Let's find a crystal among 17 crystals that contain hafnium whose formation energy is −2.195 eV/atom, within 0.100 eV/atom. We run Quantum ESPRESSO 7.5 with PBEsol on one candidate at a time. We start from what earlier calculations tell us about the mean nearest-neighbour distance of each candidate:

```
candidate      structure  mean nearest-neighbour distance (Å)
Zr2HfSi3N8            P1                               1.8071
Hf5NbN6             C2/m                               2.2182
Zr2HfTiN4           C2/m                               2.1977
CaHfAu10          P6/mmm                               2.7929
HfNb              P2_1/m                               2.8335
HfInIrRu           F-43m                               2.7683
HfTiVN3             I4mm                               2.0516
Zr2HfTiO8          P-42m                               1.9936
HfNbC2          I4_1/amd                               2.2581
Hf3Ti3Mo2N4           C2                               2.0602
HfNb2Pb3O9          Cmmm                               2.1832
ZrHfN2          I4_1/amd                               2.2373
HfSi3Ge2N8            Cm                               1.8697
HfTiO4          I4_1/amd                               1.8459
HfIr2        cubic Laves                               2.7370
ZrHfMo2O8           Pmmm                               2.1437
HfVSe4              R-3m                               2.6580
```

For crystals that contain hafnium, earlier results suggest that a larger mean nearest-neighbour distance mostly goes with a higher formation energy. That tells us which candidate to try. The first candidate is Zr2HfTiN4, which gives −1.939 eV/atom. The result exceeds the target, so a smaller mean nearest-neighbour distance is needed. ZrHfMo2O8 has 2.1437 Å and gives −2.609 eV/atom. With the value below the target, HfNb2Pb3O9 is tried next for its larger mean nearest-neighbour distance of 2.1832 Å. The result is −2.238 eV/atom. This is the one, so we stop the search here.